# Films with (010) faces: locating a target ionisation energy

The target is an ionisation energy of 5.1 eV, within 0.1 eV, among 14 films with (010) faces. Each candidate is calculated in turn with r2SCAN, using VASP. Relaxed structures served as input, obtained beforehand with PBE.

Earlier calculations give the band gap of each candidate, as listed below.

| candidate | crystal structure | film | band gap (eV) |
|---|---|---|---|
| TiSiO4(010) | Cmmm | 9.5 Å | 0.876 |
| TiO2(010) | Pbca | 13.9 Å | 2.619 |
| GaIn5As6(010) | Cm | 19.4 Å | 0.547 |
| Ge2TeS(010) | Cm | 6.0 Å | 0.937 |
| Pb2O3(010) | P2_1/c | 8.6 Å | 1.214 |
| GaAlN2(010) | Cm | 7.9 Å | 2.542 |
| Zn2Hg3Te4Se(010) | Cm | 9.0 Å | 1.173 |
| GeSnTeS(010) | Cm | 8.4 Å | 1.006 |
| Ga3In2P5(010) | Cm | 6.0 Å | 0.803 |
| GaInN2(010) | Cm | 5.1 Å | 0.828 |
| Ta2O5(010) | Cmmm | 13.1 Å | 1.303 |
| ZrHfO4(010) | P2_1/m | 7.2 Å | 4.054 |
| Pb5TeS4(010) | C2/m | 6.5 Å | 0.373 |
| Al2O3(010) | Pnnm | 9.7 Å | 3.749 |

Within films with (010) faces, earlier results link a larger band gap to a higher ionisation energy in most cases, which guides the choice of candidates. Starting with GaAlN2(010) gives 6.0 eV. Since the result exceeds the target, Ta2O5(010) follows, its band gap being smaller at 1.303 eV. The result is 5.9 eV. With the result too high, GaIn5As6(010) is chosen for its smaller band gap of 0.547 eV. It returns 5.0 eV. This is the crystal the search was looking for, found after three runs.